# Finding the pressure that gives ZrTe2 (CdI2 type) its target minimum optical phonon frequency

At which pressure does the minimum optical phonon frequency of ZrTe2 (CdI2 type) hit 107.49 cm⁻¹, within 0.50 cm⁻¹? We find out by running PBE+D3(BJ) calculations in VASP 6.6.1. We can run the calculations at 0, 2, 4 and 6 GPa and at no other settings.

Starting point: 0 GPa, which gives 100.87 cm⁻¹.

Run one was already at the end of the range, and the value was too low. That leaves one direction to go, so the next run used 2 GPa. Result: 104.26 cm⁻¹.

From the last two runs, a linear estimate lands at about 3.9 GPa. The closest setting we can use is 4 GPa. Result: 107.29 cm⁻¹.

Close enough to the target of 107.49 cm⁻¹, so we are done after three runs.